This search looks for the biaxial strain in the (001) plane that brings the minimum direct gap of RbCaInP2 (P-4m2) to 0.871 eV. A deviation of up to 0.010 eV is accepted. All runs use PBEsol in Quantum ESPRESSO. Runs were possible only at the settings -2.4, -1.2, 0, +1.2 and +2.4 %.

At 0 %, the calculation yields 0.949 eV.
The value exceeds the target. A second run at -2.4 % is needed to find the direction. It yields 1.088 eV.
A straight line through the last two runs reaches the target at about +1.3 %. The nearest available setting is +1.2 %. It gives 0.872 eV.
This value meets the target of 0.871 eV within the tolerance. The search is complete.